Which of 10 films with (100) faces has a minimum direct gap of 3.10 eV, within 0.09 eV? We calculate the minimum direct gap for one candidate at a time, using PBE+D3 in SIESTA 5.4.2.

For every candidate, the mean nearest-neighbour distance is already known from earlier calculations. Here they are.

\begin{tabular}{lrrr}
\hline
candidate & crystal structure & film & mean nearest-neighbour distance (Å) \\
\hline
ZnSnO3(100) & C2/m & 12.6 Å & 1.9868 \\
CaHgF4(100) & Cmmm & 10.9 Å & 2.2645 \\
AlGa4As4P(100) & I-4m2 & 4.0 Å & 2.4133 \\
AgP2(100) & P2\_1/c & 11.3 Å & 2.2955 \\
NaZnP(100) & P4/nmm & 6.0 Å & 2.5692 \\
SnO2(100) & – & 11 Å, O at the surface & 2.0802 \\
CdSO4(100) & Pmn2\_1 & 13.2 Å & 1.6369 \\
LaSbO4(100) & Pbcn & 8.1 Å & 2.0684 \\
MgPbO2(100) & P4/nmm & 8.0 Å & 2.0959 \\
SiGeO4(100) & Cmmm & 6.1 Å & 1.7681 \\
\hline
\end{tabular}

Earlier results for films with (100) faces show that those with a larger mean nearest-neighbour distance mostly have a smaller minimum direct gap. We use this to guide the choice. Our first calculation is for CaHgF4(100). The minimum direct gap is 2.15 eV. The result falls short of the target. So we look for a smaller mean nearest-neighbour distance and take ZnSnO3(100), with 1.9868 Å. Its result is 0.51 eV. The result for ZnSnO3(100) moved away from the target, against the rule of thumb. So the mean nearest-neighbour distance is not all that matters. The search goes on. We are below the target, so the next crystal should have a smaller mean nearest-neighbour distance. CdSO4(100) fits, with 1.6369 Å, and gives 3.05 eV. The result lies within the tolerance, so we have found the crystal we wanted after three runs.